## Finding the biaxial strain in the (11-20) plane that gives SiC (P6_3mc) a chosen minimum direct gap

We look for the biaxial strain in the (11-20) plane at which SiC (P6_3mc) has a minimum direct gap of 3.249 eV. A result within 0.001 eV of this counts as a match. All runs use PBEsol in Quantum ESPRESSO. We cannot choose any setting we like here. The only ones we can run are -1, 0, +1 and +2 %.

The first run, at +1 %, gives 3.154 eV. We are too low so far. A single run does not show which way to go, so a second run at +2 % is needed. It gives 3.052 eV. The last two runs define a straight line, and that line reaches the target near +0.1 %. The closest setting on offer is 0 %. It gives 3.246 eV. We moved in the right direction, but not far enough. So we go on to -1 % and get 3.248 eV. That result lies within the tolerance, and we can stop here. The search took four runs.